Tuning the strain normal to the plane of Ta2WC3 (C2/m) by biaxial strain in the (001) plane

The aim here is to find the biaxial strain in the (001) plane at which Ta2WC3 (C2/m) has a strain normal to the plane of -0.589 %, to within 0.080 %. The runs were done with PBEsol in the unnamed plane-wave code. Bear in mind that we can only look at -1, -0.5, +0.5 and +1 %, since those are the settings for which runs can be done here.

Starting from -1 %, the first result is 0.795 %. The value so far is too high. Since a crystal that is stretched in a plane usually gets thinner across it, the next setting to try is -0.5 %, which gives 0.389 %. A straight line through the last two runs reaches the target at about +0.70 %. The nearest available setting is +0.5 %, which gives -0.375 %. From the last two runs, a linear estimate places the target at about +0.78 %. At +1 %, the closest available setting, the result is -0.766 %. Neither +0.5 % nor +1 % gives a result within the tolerance, although these two neighbours enclose the target of -0.589 %. A straight line between their results reaches the target near +0.77 %. The best available setting is +1 %, which gives -0.766 %.